Suppose we want the change in volume per atom of LaYAl2O6 (I-42m) to be −2.722 %, within 0.300 %. At which pressure does this happen? We find out through calculations with PBEsol, run in GPAW. Only 4, 8, 12 and 16 GPa are available as settings for the runs, and any answer must be chosen from among them.

A first run at 4 GPa gives us −1.852 %. Since the first run sat at the edge of the available settings and its value was too high, all remaining candidates lie on one side. Of these, 12 GPa comes next, and it gives −5.081 %. The last two runs define a straight line that crosses the target at around 6.2 GPa. At 8 GPa, the closest setting to that, the result is −3.537 %. Here the search ends without a match. The settings 4 GPa and 8 GPa sit next to each other, and the target −2.722 % falls between their results, but both miss it by more than the tolerance allows. The nearest is 8 GPa, which gives −3.537 %, and drawing a straight line between the two results suggests the target would be met at about 6.1 GPa.